The aim here is to find which of 11 films with (100) faces that contain germanium has a work function of 4.22 eV within 0.07 eV, calculating the work function with PBEsol in GPAW 26.7.0 for one candidate at a time. The table below lists the mean nearest-neighbour distance of each candidate, as known from earlier calculations.

| candidate | crystal structure | film | mean nearest-neighbour distance (Å) |
|---|---|---|---|
| TiNbSi3Ge(100) | C2 | 8.4 Å | 2.566 |
| TiCoSiGe(100) | Pmn2_1 | 3.8 Å | 2.345 |
| NbWSi2Ge2(100) | C2/m | 16.3 Å | 2.614 |
| BaMgGe(100) | P4/nmm | 11.6 Å | 2.959 |
| Ba5Ca2Mg3Ge5(100) | – | 12 Å, Ca at the surface | 2.949 |
| TiSiGe(100) | Fdd2 | 4.9 Å | 2.357 |
| CoMoGe2(100) | P2_1 | 14.5 Å | 2.421 |
| PtIrSiGe(100) | Pmn2_1 | 10.8 Å | 2.397 |
| Pt2SiGe(100) | Pmn2_1 | 7.2 Å | 2.408 |
| Ge3Sn3Te2O10(100) | – | 10 Å, Te at the surface | 2.047 |
| ZrGe(100) | Pnma | 3.5 Å | 2.648 |

Since earlier results for films with (100) faces that contain germanium mostly pair a larger mean nearest-neighbour distance with a smaller work function, candidates were chosen with this in mind. Ba5Ca2Mg3Ge5(100) is taken first, and its work function comes to 2.57 eV. Since the result lies below the target, the next candidate has a smaller mean nearest-neighbour distance. It is CoMoGe2(100), at 2.421 Å, and it gives 4.61 eV. Drawing a straight line through the last two points gives a mean nearest-neighbour distance of roughly 2.522 Å for the target, and the nearest remaining candidate, TiNbSi3Ge(100) (2.566 Å), yields 4.35 eV. A straight line through the last two results puts the target at a mean nearest-neighbour distance of about 2.638 Å. Of the candidates left, ZrGe(100) comes nearest, at 2.648 Å, and it gives 3.25 eV. A linear estimate from the two latest results places the target near a mean nearest-neighbour distance of 2.576 Å, so NbWSi2Ge2(100), whose mean nearest-neighbour distance of 2.614 Å is the closest among those remaining, is next. It gives 4.26 eV. The value is close enough to 4.22 eV to identify this crystal as the one sought, after five runs.